Our goal: tune the strain along [0001] under uniaxial stress until the density of LiCrO2 (R-3m) comes to 4.34 g/cm³, to within 0.01 g/cm³. Each run is a rigid-ion Morse calculation done in LAMMPS. Keep in mind that runs are possible only at -1.6, -0.8, 0, +0.8 and +1.6 %, and at no other setting.

First we try 0 %. The result is 4.29 g/cm³. Here the physics tells us where to go: stretching a crystal usually lowers its density. Our value is too low, so we step to -1.6 % and get 4.34 g/cm³. That falls within the tolerance, so we are done.